# Searching crystals of space group Amm2 for a target formation energy

Among 11 crystals of space group Amm2, I look for a formation energy of -2.75 eV/atom within 0.10 eV/atom. Each candidate is calculated in turn with PBEsol in the unnamed code. Below, the candidates are listed with their mean atomic mass, which is already known.

<table>
<tr><th>candidate</th><th>mean atomic mass (u)</th></tr>
<tr><td>NaLaZr2O6</td><td>44.0</td></tr>
<tr><td>Ag5S4NCl2</td><td>62.7</td></tr>
<tr><td>SnTeO5</td><td>46.6</td></tr>
<tr><td>Pd5PtSi3</td><td>90.2</td></tr>
<tr><td>Y2V2AlSb</td><td>71.4</td></tr>
<tr><td>Y2AlFe2Sb</td><td>73.0</td></tr>
<tr><td>Ti3MoCN3</td><td>36.7</td></tr>
<tr><td>Al2Ga2As3N</td><td>54.0</td></tr>
<tr><td>Sr2NbBiO6</td><td>57.3</td></tr>
<tr><td>Ca2ZrGeO6</td><td>34.0</td></tr>
<tr><td>Zr3HfCN3</td><td>63.3</td></tr>
</table>

I guide the selection by a trend seen in earlier results for crystals of space group Amm2: a higher mean atomic mass mostly comes with a higher formation energy.

1. I start with Pd5PtSi3, whose formation energy comes out as -0.77 eV/atom.
2. Since the value is too high, the next candidate should have a lower mean atomic mass. I take Ag5S4NCl2 (62.7 u), which yields 0.02 eV/atom.
3. With Ag5S4NCl2, the value moved away from the target. Evidently the mean atomic mass is not the only factor at play. Since the value is too high, the next candidate should have a lower mean atomic mass. I take Ca2ZrGeO6 (34.0 u), which yields -2.76 eV/atom.

This crystal matches the target of -2.75 eV/atom within the tolerance, so it is the one I was looking for. The search took three runs.